Which of 10 crystals of two elements has a minimum direct gap of 1.37 eV, within 0.20 eV? The minimum direct gap is calculated with PBEsol+D3 in GPAW 26.7.0, one candidate at a time. Prior to these calculations, all structures were relaxed using PBE. The candidates are listed below together with their known mean atomic mass.

| candidate | mean atomic mass (u) |
|---|---|
| GeO2 (Pa-3) | 34.88 |
| AgI (zinc blende) | 117.39 |
| Si3N4 (P6_3/m) | 20.04 |
| SiO2 (rutile) | 20.03 |
| ZnS (P6_3mc) | 48.72 |
| SiC (wurtzite) | 20.05 |
| Al2O3 (R-3c) | 20.39 |
| AgI (wurtzite) | 117.39 |
| LiO (P6_3/mmc) | 11.47 |
| SiO2 (P6_222) | 20.03 |

Earlier results for crystals of two elements show that a higher mean atomic mass mostly goes with a smaller minimum direct gap. This is used to guide the choice of candidates.

The first crystal calculated is Al2O3, with a minimum direct gap of 5.77 eV.

As the value lies above the target, AgI (zinc blende) is selected, having a higher mean atomic mass of 117.39 u. It gives 1.20 eV.

This crystal is accordingly taken as the one that was looked for, and no further crystals are examined.